An elastic constant C13 of 31.08 GPa, within 0.90 GPa, is looked for among 15 crystals of space group R3m that contain phosphorus. Candidates are calculated singly with PBEsol in VASP. The mean nearest-neighbour distance of each candidate, known from earlier calculations, is listed in the table below.

```
candidate    mean nearest-neighbour distance (Å)
AlGa4P5                                   2.3553
TlSiP                                     2.4364
Al5As3P2                                  2.4081
Al2GaIn2P5                                2.3928
Ga2In3As3P2                               2.4788
Al3Ga2AsP4                                2.3720
Al4GaAs2P3                                2.3894
InBP2                                     2.1182
AlBP2                                     2.0763
Ga5Sb3P2                                  2.4697
GaBP2                                     2.0682
NaPTeSe                                   2.7403
AlGa3SbP3                                 2.4126
InCdPS                                    2.5225
In4SbAs2P                                 2.6253
```

Previous calculations on crystals of space group R3m that contain phosphorus mostly show a lower elastic constant C13 for those with a larger mean nearest-neighbour distance. The search was guided accordingly.

First, Al2GaIn2P5 is tried, giving 42.08 GPa. The result is above the target. In4SbAs2P, whose mean nearest-neighbour distance is larger (2.6253 Å), is calculated next, and 31.28 GPa is obtained. The target of 31.08 GPa is met by In4SbAs2P, with 31.28 GPa. Two runs were needed.